### On the dependence of the density of ZnCdO2 (P4/mmm) on strain along [001] under uniaxial stress

Calculations with HSE06, run in the unnamed plane-wave code, are used to locate the strain along [001] under uniaxial stress at which the density of ZnCdO2 (P4/mmm) comes to 7.476 g/cm³, with a tolerance of 0.006 g/cm³. Calculations are available at 0, +1.2, +2.4 and +3.6 % and at no other settings.

We begin at +3.6 %, where the calculation yields 7.430 g/cm³. The value so far is too low. Since stretching a crystal usually lowers its density, the next setting is +2.4 %, which gives 7.464 g/cm³.

The change was right in direction but too small. A run at +1.2 %, further along, yields 7.494 g/cm³. Although the results for the neighbouring settings +1.2 % and +2.4 % enclose the target of 7.476 g/cm³, both remain outside the tolerance. The best of them is +2.4 %, which gives 7.464 g/cm³. By linear interpolation the target would be reached at about +1.9 %.